Here we search for the biaxial strain in the (001) plane at which the minimum direct gap of Si2GeN4 (P2_1/m) equals 3.887 eV to within 0.020 eV, using PBEsol in VASP. For the structures, we relied on a prior relaxation with LDA. Calculations are only available at the following settings: -1, 0, +1 and +2 %.

The starting point is 0 %, with a result of 3.979 eV. We are above the target but do not yet know which way to go, so we also run at -1 %. That gives 4.011 eV. A straight line through the last two runs reaches the target at about +2.9 %. The nearest available setting is +2 %, which gives 3.834 eV. A linear estimate based on the last two runs gives about +1.1 %. The closest available choice is +1 %, which yields 3.919 eV. The search ends without a match. Results for +1 % and +2 %, two neighbouring settings, fall on either side of 3.887 eV, and neither is close enough. The nearest is +1 %, which gave 3.919 eV. Interpolating linearly between them gives about +1.4 % for the target.